**Pressure and the mean nearest-neighbour distance of Ga3InBiAs3 (Amm2)**

The aim is to find the pressure at which the mean nearest-neighbour distance of Ga3InBiAs3 (Amm2) reaches 2.48 Å, within 0.01 Å. This is determined by calculations with SevenNet-0 in SevenNet 0.13.0. The setting can take only the values 0, 1, 2, 3 and 4 GPa, and no others are available for calculation.

A first calculation at 0 GPa gives a value of 2.54 Å. At this stage the result was too high. It is known that pressure usually brings the atoms closer together. Accordingly, the search moved to 2 GPa, where the calculated value was 2.51 Å. The straight line through the two most recent points crosses the target at about 4.0 GPa. A run at 4 GPa, the nearest available setting, gives 2.48 Å. As this is within the tolerance of the target value, no further runs were made. The search required three runs.